The question now is at which pressure the mean nearest-neighbour distance of Cs2CuBiCl6 (Fm-3m) reaches 2.6390 Å, to within 0.0070 Å. I answer it with PBEsol calculations in GPAW 26.7.0. The runs I have available cover 0, 2, 4 and 8 GPa and nothing in between.

I begin at 0 GPa, which gives 2.7328 Å.

So far the result is too high, and I know that pressure usually brings the atoms closer together. That points me to 4 GPa. It gives 2.6434 Å.

This is near enough to 2.6390 Å, and the search is finished.